# Screening crystals that contain platinum for a target density of states near the Fermi level

Which crystal should we pick? The candidates are 13 crystals that contain platinum. The goal is a density of states near the Fermi level of 0.419 states/eV per atom, within 0.050 states/eV per atom. We compute the density of states near the Fermi level of each candidate separately, with PBEsol in FLEUR. Before these calculations, each structure was relaxed with r2SCAN. We already know the mean atomic mass for every candidate. Here it is:

```
candidate,structure,mean atomic mass (u)
Al2Pt,P4/mmm,83
NbPt,NiAs type,144
CoNiPt2Si4,Pm,78
NiPtSi2,P4mm,77
NiPd2PtSi4,Pm,72
Ni3Pt,Cu3Au type,93
TiAlPt2,P4/mmm,116
HfPtSi2,Pmc2_1,107
LuPt5,P6/mmm,192
PtRh,P4/nmm,149
LaGa2Pt3,P6/mmm,144
MnPtBi,P4_2/mmc,153
HgPt3,Cu3Au type,196
```

Among crystals that contain platinum, a higher mean atomic mass mostly goes with a higher density of states near the Fermi level. This guides our choice. We begin with HfPtSi2. Its calculated density of states near the Fermi level is 0.488 states/eV per atom. Too high, so the next pick has a lower mean atomic mass. That is Ni3Pt, at 93 u, and it comes out at 1.631 states/eV per atom. With Ni3Pt, we got further from the target, not closer. The rule of thumb failed here. Other factors matter besides the mean atomic mass. The search continues. Since the value exceeds the target, the next candidate should have a lower mean atomic mass. This is NiPd2PtSi4, at 72 u, which yields 0.282 states/eV per atom. Draw a straight line through the last two results. It puts the target at a mean atomic mass of about 74 u. Of the candidates left, NiPtSi2 comes nearest, at 77 u. It gives 0.266 states/eV per atom. The value for NiPtSi2 went the wrong way. A rule of thumb is only a tendency. Clearly the mean atomic mass is not the whole story. We keep searching. Since the value is too low, a crystal with a higher mean atomic mass is chosen next. This is Al2Pt, with 83 u, and it gives 0.415 states/eV per atom. This crystal is the one we were looking for.